Which of 11 crystals of space group R3c has a mean nearest-neighbour distance of 2.0166 Å, within 0.0200 Å, is determined by calculating the mean nearest-neighbour distance for one candidate at a time with r2SCAN in VASP. The table below lists the known mean atomic mass of each candidate.

\begin{tabular}{lr}
\hline
candidate & mean atomic mass (u) \\
\hline
CsGeF3 & 52.51 \\
LiTaSe3 & 84.96 \\
LiNbS3 & 39.21 \\
CsSnF3 & 61.72 \\
Ag3AsSe3 & 90.78 \\
YScO3 & 36.37 \\
MnFeO3 & 31.76 \\
KSn4P3O12 & 39.94 \\
LiBiO3 & 52.78 \\
AlGaS3 & 38.58 \\
CsPbF3 & 79.42 \\
\hline
\end{tabular}

Among crystals of space group R3c, a higher mean atomic mass has mostly gone with a larger mean nearest-neighbour distance in earlier results. The choice of candidate is guided by this. A value of 2.4905 Å is calculated for the first candidate, CsPbF3. A lower mean atomic mass is sought because the last value is too high. The candidate KSn4P3O12 (39.94 u) is taken and gives 1.7160 Å. The last two results, joined by a straight line, point to a mean atomic mass of about 55.26 u. The candidate LiBiO3, with 52.78 u, lies closest and gives 2.0256 Å. This result is close enough to 2.0166 Å, and the crystal is taken as the one sought. In total, three runs were made.